Finding a prescribed minimum direct gap within crystals of three elements

Using B1WC in VASP, we calculate the minimum direct gap of one candidate after another from 12 crystals of three elements until one comes within 0.200 eV of 1.993 eV. The calculations use structures that had previously been relaxed with r2SCAN.

For each candidate we already know the mean atomic mass, as listed below.

\begin{tabular}{lrr}
\hline
candidate & structure & mean atomic mass (u) \\
\hline
LiZnAs & half-Heusler & 49 \\
Ca5SeS4 & C2/m & 41 \\
BaMg2Sb2 & I4/mmm & 86 \\
YCuO2 & R-3m & 46 \\
Ga2InAs3 & Imm2 & 80 \\
Ga2InSb3 & Imm2 & 103 \\
BaMg2As2 & I4/mmm & 67 \\
LaTaO4 & C2/c & 64 \\
GaIn3N4 & P3m1 & 59 \\
PNO & Cc & 20 \\
HfSnS4 & I-4 & 71 \\
BaMg2P2 & I4/mmm & 50 \\
\hline
\end{tabular}

Since earlier results for crystals of three elements show the minimum direct gap mostly to be smaller when the mean atomic mass is higher, the candidates are chosen with this in mind.

The search begins with Ca5SeS4, for which the calculation gives 3.716 eV. That is too high, so the next candidate is a crystal with a higher mean atomic mass: GaIn3N4, whose mean atomic mass is 59 u. It gives 0.880 eV. Assuming a straight line through the last two results gives an estimated mean atomic mass of 52 u. Of the candidates still open, BaMg2P2, with 50 u, is closest. It gives 2.091 eV. This is the crystal that was sought, so the search stops after three runs.